**Finding the biaxial strain in the (0001) plane that gives AlCu2Ag2 (R3m) a specified in-plane stress**

At which biaxial strain in the (0001) plane does the in-plane stress of AlCu2Ag2 (R3m) come to -3.33 GPa, within 0.30 GPa? Calculations with EAM, carried out in LAMMPS, are used to answer this. The settings for which runs can be made are limited to -1.6, -0.8, +0.8 and +1.6 %. Values between or beyond these cannot be calculated.

At -0.8 %, the first calculation yields -1.52 GPa. The result so far is too high, and since more stretching needs more tensile stress, the setting -1.6 % is the appropriate next step. It gives -3.19 GPa. This result is acceptable within the tolerance, which ends the search.